The aim is to find the pressure at which the density of MoTe2O9 (P4/mmm) reaches 5.102 g/cm³, within 0.010 g/cm³. This is determined by calculations with PBE in VASP 6.6.1. Calculations are available only at the following settings: 0, 2.5, 5 and 7.5 GPa.

At 5 GPa, the first run yields 5.026 g/cm³. It is known that pressure raises the density. As the value was too low, the search moved to 7.5 GPa, and the result was 5.096 g/cm³. This lies within the tolerance of the target value, and the search ends here.